Calculations with PBE in CP2K 2026.2 were used to find the thickness of a film with (11-20) faces at which the work function of ZrMoN2 (P-6m2) is 3.737 eV, within 0.002 eV. The structures had been relaxed with PBEsol beforehand. There are no runs outside 4.5, 6, 7.5 and 8.9 Å, so intermediate settings cannot be checked.

Starting at 8.9 Å gives 3.740 eV.

Result of the first run is too high, and it was taken at the outermost setting. The search therefore continues on the only side left, with 6 Å, giving 3.649 eV.

The target is bracketed by 6 Å and 8.9 Å. At 7.5 Å, between the two, the result is 3.736 eV.

The target was 3.737 eV, and this result is within the tolerance, which ends the search.